Finding the right biaxial strain in the (0001) plane for a chosen band gap in C (P6_3/mmc)

The aim is to find the biaxial strain in the (0001) plane that gives C (P6_3/mmc) a band gap of 3.46 eV, within 0.01 eV. This is worked out with a series of calculations using PBE in ABINIT 10.8.3. The choice is limited to the settings that can actually be calculated, namely -0.8, 0, +0.8 and +1.6 %.

A first calculation at 0 % yields 3.34 eV.

Since the result falls short and one run says nothing about the direction, we try −0.8 %, which gives 3.26 eV.

The result moved away from the target, so we turn around and try +0.8 %, which gives 3.41 eV.

A linear estimate from the last two runs points to about +1.33 %. The nearest setting we can use is +1.6 %, and it gives 3.46 eV.

That is close enough, and the search ends.